Screening crystals that contain magnesium for a target value of band gap

This section follows a search among 8 crystals that contain magnesium for a band gap of 1.1 eV, within 0.1 eV, in which the candidates are calculated one at a time with HSE06 in VASP. The crystal structures used here had been relaxed beforehand with PBEsol.

What is known in advance is the mean atomic mass of each candidate, set out below.

<table>
<tr><th>candidate</th><th>structure</th><th>mean atomic mass (u)</th></tr>
<tr><td>MgTiO3</td><td>cubic perovskite</td><td>24.03</td></tr>
<tr><td>MgGeO3</td><td>R32</td><td>28.99</td></tr>
<tr><td>MgSiN2</td><td>P3m1</td><td>20.10</td></tr>
<tr><td>Mg4CdTe5</td><td>R3m</td><td>84.76</td></tr>
<tr><td>Mg2Zn2CdTe5</td><td>Pm</td><td>92.98</td></tr>
<tr><td>Mg2HgTe2Se</td><td>P3m1</td><td>97.23</td></tr>
<tr><td>Mg2TeS</td><td>P6_3mc</td><td>52.07</td></tr>
<tr><td>Mg2Zn3CdS6</td><td>P31m</td><td>45.79</td></tr>
</table>

Earlier results for crystals that contain magnesium show that those with a higher mean atomic mass mostly have a smaller band gap. This guides the choice among the candidates. A first calculation, for Mg2Zn3CdS6, gives 3.4 eV. Being too high, this points towards a higher mean atomic mass. The candidate Mg2HgTe2Se, with a mean atomic mass of 97.23 u, gives 1.1 eV. That agrees with 1.1 eV within the tolerance, so this crystal is the one we were looking for.